The search covers 12 films that contain sulfur for an ionisation energy of 4.9 eV ± 0.1 eV. Each candidate is calculated separately with PBE in Quantum ESPRESSO.

Earlier calculations give the mean nearest-neighbour distance for each candidate:

```
candidate,crystal structure,film,mean nearest-neighbour distance (Å)
Pb5SeS4(11-20),R-3m,4.3 Å,2.74
Cd2SeS(11-20),P3m1,8.6 Å,2.55
CdHgSeS(11-20),R3m,6.5 Å,2.56
Si4SO7(110),–,"12 Å, S at the surface",1.65
HfPbS3(010),Pnma,3.8 Å,2.45
CuBiSCl2(100),Cmcm,6.0 Å,2.42
PbSnS2(110),Pmc2_1,11.9 Å,2.68
PbS(110),rock salt,8.5 Å,2.76
Zn5TeSe2S2(11-20),R3m,8.1 Å,2.37
Pb2TeS(11-20),R-3m,4.4 Å,2.81
Pb3Te2S(10-10),P-3m1,11.7 Å,3.00
Cd5Te4S(11-20),R3m,9.2 Å,2.73
```

Earlier results for films that contain sulfur mostly pair a larger mean nearest-neighbour distance with a lower ionisation energy. The next candidate is chosen on that basis. The search starts with Cd2SeS(11-20): ionisation energy is 6.0 eV. The result is above target. Next is Pb3Te2S(10-10), with a larger mean nearest-neighbour distance of 3.00 Å, giving 4.6 eV. The last two results, joined by a straight line, point to a mean nearest-neighbour distance of about 2.90 Å. Next is Pb2TeS(11-20) (2.81 Å): 4.9 eV. The result lies within the tolerance, so the search stops at this crystal.